The search covers 8 crystals of space group I4/mmm that contain fluorine. The goal is a band gap of 1.31 eV, within 0.20 eV. Each candidate is calculated in turn with vdW-DF-cx in SIESTA.

The candidates and their volumes per atom from earlier calculations are listed in the table.

```
candidate  volume per atom (Å³)
NaLi4F5                   9.630
SnF4                     13.894
Li4AgF5                  10.763
K2NiF4                   15.271
K2MgF4                   15.352
K2PdF4                   17.235
PbF4                     15.456
TiF4                     12.499
```

Earlier results on crystals of space group I4/mmm that contain fluorine give a trend. Where the volume per atom is larger, the band gap is mostly smaller. The choice of candidate follows it. The first calculation, for K2PdF4, gives 0.00 eV. The result is below the target, so a crystal with a smaller volume per atom comes next. This is PbF4, with 15.456 Å³. Its result is 1.43 eV. Its value meets the target of 1.31 eV. This is the crystal that was looked for.